The question for AgF (CsCl type) is at which biaxial strain in the (001) plane its strain normal to the plane reaches 2.92 %, within 0.30 %. We are answering it with PBEsol calculations in VASP. We can carry out the calculations at -2, -1, +1 and +2 %, and at no other settings.

Starting from +1 %, we get −1.20 %. Our current value is too low, and a crystal that is stretched in a plane usually gets thinner across it. That tells us which side to search, so the next setting was −1 %, giving 1.31 %. The linear estimate from the two most recent runs is about −2.3 %, so we went to the nearest available setting, −2 %. That gives 2.74 %. We are now within the tolerance of the target, so no further runs are needed. In total the search took three runs.